We want to find the share of Pb replaced by Sn at which the lattice parameter b of Pb4TeSe2S (Pmmm) reaches 6.1784 Å, within 0.0100 Å. To answer this, we run calculations with PET-OMat-S in UPET 0.3.1. Our runs are limited to the settings 0, 25, 50, 75 and 100 %.

The first run, at 50 %, gives 6.2051 Å. The value lies above the target. Since a single run does not tell us the direction, we try 0 % next and obtain 6.2837 Å. From a linear estimate based on the last two runs, we expect the target near 67 %. We run at 75 %, the closest available setting, and obtain 6.1473 Å. The target of 6.1784 Å lies between the results for 50 % and 75 %, two neighbouring settings, but neither result falls within the tolerance. The closest is 50 %, with 6.2051 Å. A straight line between the two results reaches the target at about 62 %.